Calculations with PET-OMat-S in UPET are used, one candidate at a time, to find which of 12 crystals of space group Pmmm reaches a volume per atom of 16.187 Å³, allowing 0.200 Å³.

The following table lists the candidates with the mean atomic mass of each, taken as known.

```
candidate	mean atomic mass (u)
MnZnNi2	59.43
Ti3VSi4	38.36
NbCoRuMo	87.21
Ta2AlIr	145.28
HfTiTa2Si4	87.57
Ni3Cu	59.91
TiAlCoAg	60.41
Al4NiCu2Ir	60.74
AlCoNiPt	84.92
Al4CoNi2Ir	59.56
Nb2CoNi	75.86
TiCrCN	31.47
```

For crystals of space group Pmmm, earlier calculations indicate that where the mean atomic mass is higher, the volume per atom is mostly larger as well. This trend steers the search. First to be calculated is Al4NiCu2Ir, which comes out at 13.112 Å³. Since the result lies below the target, the next candidate should have a higher mean atomic mass. The crystal HfTiTa2Si4, with 87.57 u, gives 16.024 Å³. The result lies within the allowed deviation from the target, and this crystal ends the search.